## Finding a target density among crystals of space group C2/m that contain sulfur

We look for a density of 8.299 g/cm³, within 0.200 g/cm³, among 12 crystals of space group C2/m that contain sulfur. Each candidate is calculated in turn with rev-vdW-DF2 in VASP. The table below gives the known mean atomic mass of each candidate.

```json
[
  {"candidate": "TiPS3", "mean atomic mass (u)": 35},
  {"candidate": "HfWS4", "mean atomic mass (u)": 82},
  {"candidate": "MnSbS3", "mean atomic mass (u)": 55},
  {"candidate": "SbS2", "mean atomic mass (u)": 62},
  {"candidate": "HfSnS4", "mean atomic mass (u)": 71},
  {"candidate": "NbSnS4", "mean atomic mass (u)": 57},
  {"candidate": "Ge2Sn2Se3S3", "mean atomic mass (u)": 72},
  {"candidate": "ZrHfS4", "mean atomic mass (u)": 66},
  {"candidate": "PtSn2S6", "mean atomic mass (u)": 69},
  {"candidate": "CrPS3", "mean atomic mass (u)": 36},
  {"candidate": "Ga2SeS", "mean atomic mass (u)": 63},
  {"candidate": "W2TeS3", "mean atomic mass (u)": 99}
]
```

The choice is guided by a trend seen earlier for crystals of space group C2/m that contain sulfur. Those with a higher mean atomic mass mostly show a higher density. For TiPS3, the first candidate, the result is 3.067 g/cm³. Below the target. Next is W2TeS3, with a mean atomic mass of 99 u, which is higher. The calculation gives 8.272 g/cm³. This crystal is the one that was looked for, so the search stops here.